To settle which pressure yields a volume per atom of 20.540 Å³ for La2AuSi3Ge3 (Amm2), within 0.040 Å³, a series of PBEsol calculations was run in VASP. Runs are available at 0, 1, 2 and 4 GPa and at no other settings.

The first run, at 1 GPa, gives 20.773 Å³. So far the result is too high. Physics offers a guide here: pressure lowers the volume per atom. Following that hint, the next run uses 2 GPa and yields 20.547 Å³. This is within the tolerance of the target value, so no further runs are needed.